At which biaxial strain in the (001) plane does the density of Ga2BAs2P (Imm2) reach 4.77 g/cm³, within 0.01 g/cm³? We answer this with r2SCAN calculations in VASP. Calculations exist for 0, +1, +2 and +3 % and for no other settings.

First run: 0 %, giving 4.93 g/cm³.

So far the result is too high. We know that stretching a crystal usually lowers its density. This points to +1 %, which gives 4.87 g/cm³.

A straight line through the last two runs reaches the target near +2.7 %. The closest available setting is +3 %, which gives 4.75 g/cm³.

Between +1 % and +3 % the value crosses the target. The next run, at +2 %, gives 4.81 g/cm³.

Neighbouring settings +2 % and +3 % bracket the target of 4.77 g/cm³. Neither result is close enough. The nearer one is +3 %, with 4.75 g/cm³. A straight line between them meets the target at about +2.7 %.